Which strain along [001] under uniaxial stress gives ZrTiN2 (P4/mmm) a density of 6.237 g/cm³, within 0.010 g/cm³? Runs with r2SCAN in VASP are used to find it. Runs are available only at -1.5, 0, +1.5 and +3 %.

The search starts at +3 %. The result is 6.213 g/cm³.
So far the result is too low. Because stretching a crystal usually lowers its density, the search moved to +1.5 %. That run gave 6.274 g/cm³.
The settings +1.5 % and +3 % are neighbours. The target of 6.237 g/cm³ lies between their results. Neither result is within the tolerance. The closer one is +3 %, with 6.213 g/cm³. A straight line between the two results reaches the target at about +2.4 %.